Runs with PBEsol in VASP are to find the strain along [1-100] under uniaxial stress at which the minimum direct gap of ZnS (P3m1) is 2.00 eV, within 0.01 eV. Choice of setting is restricted to 0, +0.8, +1.6 and +2.4 %.

First run at 0 %: 2.10 eV.
Since the first run already sat at an end of the range and came out too high, the search can only move the other way. +0.8 % gives 2.06 eV.
The last step helped but fell short, so +2.4 % is next, giving 2.00 eV.
This lies within tolerance. No further runs are needed.